Our target is a density of 5.679 g/cm³ for Zn3CdO4 (Cm), within 0.008 g/cm³, and the setting to vary is the biaxial strain in the (001) plane. Each run is a PET-OMat-S calculation in UPET. Only certain settings are open to the calculations here, namely 0, +1.2, +2.4 and +3.6 %.

Starting at 0 %, we obtain 5.739 g/cm³.

At this point the value is too high. It is well established that stretching a crystal usually lowers its density, so +2.4 % is the sensible next step. It gives 5.631 g/cm³.

A linear estimate from the last two runs points to roughly +1.3 %, so the next run is at +1.2 %, the nearest available, giving 5.682 g/cm³.

This falls within the tolerance of the target, and the search ends after three runs.

The full sequence of calculations, as described above, is set out in the table below.

```
strain (%)	density (g/cm³)
0	5.739
2.4	5.631
1.2	5.682
```